We look for the pressure that brings the effective hole mass of LaCuS2 (P2_1/c) to 0.366 mₑ (tolerance 0.005 mₑ), using PBEsol in VASP 6.6.1. Runs are possible only at 0, 4, 8 and 16 GPa.

The first run, at 0 GPa, gives 0.454 mₑ. The first run sits at an end of the available range, and its value is too high. This leaves settings on one side only. The next run uses 4 GPa and gives 0.426 mₑ. The last two runs, joined by a straight line, point to about 12.6 GPa. The next run, at 16 GPa, the nearest available setting, gives 0.364 mₑ. The target of 0.366 mₑ is reached at 16 GPa, where the value is 0.364 mₑ.